Which of 9 crystals of three elements has a density of 11.1 g/cm³, within 0.1 g/cm³? The density is calculated for one candidate at a time, with SevenNet-0 in SevenNet.

The table below lists the candidates together with their mean atomic mass, which is already known.

| candidate | structure | mean atomic mass (u) |
|---|---|---|
| Co3Ni3Ir | R3m | 77.87 |
| TiNbC | P3m1 | 50.93 |
| ZrVF6 | Fm-3m | 32.02 |
| LaTaO4 | Cmmm | 63.98 |
| VSiGe | I4mm | 50.55 |
| MgHf2Nb | Pmm2 | 118.55 |
| TaPO4 | Cmcm | 45.99 |
| Co3Ni3Mo2 | P4mm | 68.10 |
| Ti4NbN5 | R-3m | 35.44 |

Among crystals of three elements, a higher mean atomic mass has mostly been found together with a higher density in earlier results. The search makes use of this.

1. The first candidate is Ti4NbN5, and its density comes out as 5.9 g/cm³.
2. This is too low, so a crystal with a higher mean atomic mass is chosen next: Co3Ni3Ir, with a mean atomic mass of 77.87 u. It gives 11.0 g/cm³.

With this value the target of 11.1 g/cm³ is met within the tolerance, and this crystal is taken as the one sought.